**Matching a wanted effective electron mass within a set of crystals of space group Fm-3m**

We want to find, among 10 crystals of space group Fm-3m, a crystal whose effective electron mass is 0.381 mₑ, allowing 0.010 mₑ. The effective electron mass is calculated for one candidate after another with r2SCAN in GPAW.

The table below gives the minimum direct gap of the candidates, as found in earlier calculations.

```
candidate,minimum direct gap (eV)
ScTaGe2O6,1.953
K2NaRhF6,2.538
ScTaSn2O6,2.215
RbKCa2F6,7.237
Cs2RbAsBr6,3.174
Cs2SnPbBr6,1.268
Sr2YSbO6,4.713
TiGe2SnO6,2.199
ScTaPb2O6,3.038
K2InAgF6,2.063
```

Among crystals of space group Fm-3m, a larger minimum direct gap has mostly gone with a larger effective electron mass in earlier results. We use this to decide which candidate to try.

The search begins with ScTaPb2O6, whose effective electron mass turns out to be 0.289 mₑ. Since the value is too low, we pick a candidate with a larger minimum direct gap. That is Sr2YSbO6, at 4.713 eV, which yields 0.376 mₑ. That matches the target of 0.381 mₑ, so this crystal is the one sought.